The goal is an effective hole mass of 1.294 mₑ for CaH12Br2O6 (P321), give or take 0.002 mₑ. The question is what strain along [0001] under uniaxial stress gets there. We use vdW-DF-cx calculations in SIESTA 5.4.2 to find out. Runs were possible at a fixed set of settings only. These were -1, -0.5, 0, +0.5 and +1 %.

At 0 %, the calculation gives 1.287 mₑ. This falls short of the target. A single run cannot show the trend, so we test −0.5 %. It gives 1.264 mₑ. The value moved away from the target. The next run is at +1 %, in the other direction. The result is 1.317 mₑ. Fitting a straight line to the last two runs gives about +0.35 %. So the next run is at +0.5 %. It gives 1.293 mₑ. That is within the tolerance, and the search ends.